Searching crystals that contain barium for a given volume per atom

The task is to pick from 17 crystals that contain barium the one whose volume per atom comes within 0.700 Å³ of 21.217 Å³. Calculations with MACE-MPA-0 in MACE 0.3.16 are run for one candidate at a time. The table below gives the mean atomic mass of each candidate, which is known in advance.

```
candidate             mean atomic mass (u)
BaNi2BiAs (I4mm)                     107.7
BaSrAu4O8 (I-4)                       81.5
BaNb2O6 (P4/mmm)                      46.6
Ba2LaNbO6 (Amm2)                      60.2
BaSrBiSb5 (P4/mmm)                   130.3
Ba4Zr3HfO12 (P4/mmm)                  59.7
BaCu2S2 (I4/mmm)                      65.7
Ba2LaCu2BiO7 (Pmm2)                   66.3
Ba2CuHgO4 (P4/mmm)                    75.3
BaHfAl4 (F-43m)                       70.6
Ba3Ti2SnO9 (P4/mmm)                   51.4
BaCaNb2O6 (P4mm)                      45.9
Cs2BaPbCl6 (P4/mmm)                   82.3
BaCu2As2 (I4/mmm)                     82.9
BaSrHfTiO6 (P4/nmm)                   54.7
Ba2YNbO6 (Fm-3m)                      55.2
Ba2CdO3 (Pnma)                        72.5
```

Among crystals that contain barium, earlier results show that a higher mean atomic mass mostly goes with a larger volume per atom. This trend helps us decide which candidate to try next.

The first candidate is BaCaNb2O6, and its volume per atom comes out as 13.854 Å³.

This is too low, so we turn to a crystal with a higher mean atomic mass: BaHfAl4, whose mean atomic mass is 70.6 u. It gives 20.732 Å³.

With this result the search ends, since the crystal matches the target of 21.217 Å³.